Sn (diamond): adjusting the share of Sn replaced by Si to reach a set Debye temperature

The task in this exercise is to find the share of Sn replaced by Si that brings the Debye temperature of Sn (diamond) to 444.2 K, to within 20.0 K, using PET-OMAD-S as implemented in UPET. Calculations are available only at the following settings: 0, 37.5, 50, 87.5 and 100 %.

We begin at 100 % and obtain 568.8 K. Here the first result is too high, and it came from an extreme setting. That leaves settings on one side only. Taking 87.5 % next, we obtain 439.7 K. This is within the tolerance, so the search ends.